Problem: which of 9 crystals of space group C2/m has a volume per atom of 15.6 Å³, to within 0.3 Å³? We calculate the volume per atom with HSE06 in the unnamed plane-wave code, one candidate at a time. Below is the mean atomic mass of each candidate, known before the search starts.

| candidate | mean atomic mass (u) |
|---|---|
| Mg2VO3 | 24.59 |
| SnO2 | 50.24 |
| SnPb3S4 | 108.57 |
| IrGe | 132.43 |
| TaPd5 | 118.84 |
| CaC2 | 21.37 |
| MgBi2O6 | 59.81 |
| Mg2SiGeO6 | 24.53 |
| TiTa4Mo | 144.60 |

In earlier work on crystals of space group C2/m, crystals with a higher mean atomic mass mostly had a larger volume per atom. We rely on this trend, within crystals of space group C2/m, to pick the next candidate.

We start with TiTa4Mo and obtain 17.5 Å³.

The value exceeds the target. Next is IrGe, with a lower mean atomic mass, namely 132.43 u. The calculation gives 15.8 Å³.

This crystal matches the target of 15.6 Å³, and the search ends after two runs.